Using HSE06 in VASP 6.6.1, we look for the strain along [11-20] under uniaxial stress that brings the transverse strain of In2S3 (R-3c) to 0.387 %, with a tolerance of 0.040 %. The available settings are limited to -1, -0.5, +0.5 and +1 %.

Starting at −0.5 %, the result is 0.182 %.

Our current value is too low, and a crystal that is stretched in one direction usually shrinks across it. The search therefore moves to −1 %, which gives 0.367 %. The result is close enough to the target, so we are done after two runs.